The question is which of 15 crystals that contain chlorine has a band gap of 2.6 eV, within 0.2 eV. The band gap is calculated for one candidate at a time with HSE06@PBE in GPAW. The crystal structures had been relaxed with r2SCAN before these calculations.

For each candidate, the mean atomic mass is known beforehand. These values are listed here.

| candidate | structure | mean atomic mass (u) |
|---|---|---|
| Cs2SiCl5F | I4mm | 54.5 |
| Rb6Br5Cl | C2/m | 79.0 |
| Cs6S2ICl | P-6m2 | 102.4 |
| LaB2ClO4 | P-1 | 32.5 |
| RbAgCl2 | P-3m1 | 66.1 |
| Ba2PCl | R-3m | 85.3 |
| Cs2NaBiCl6 | Fm-3m | 71.0 |
| KSrCl3 | P4/mbm | 46.6 |
| NaYBr2Cl2 | R3m | 57.1 |
| KClO3 | R3m | 24.5 |
| PbCl2 | P4_2/mnm | 92.7 |
| RbK2BiCl6 | Fm-3m | 58.5 |
| LaSCl | P4/nmm | 68.8 |
| Bi2Se2ICl | Pmn2_1 | 123.0 |
| RbCdCl3 | P6_3mc | 60.8 |

For crystals that contain chlorine, earlier results indicate that the band gap is mostly smaller when the mean atomic mass is higher. This trend was applied when selecting candidates.

The search is started with NaYBr2Cl2. Its band gap is found to be 5.3 eV. The result is above the target. Cs6S2ICl, whose mean atomic mass is higher (102.4 u), is calculated next, and 2.7 eV is obtained. This crystal matches the target of 2.6 eV within the tolerance and is taken as the result of the search.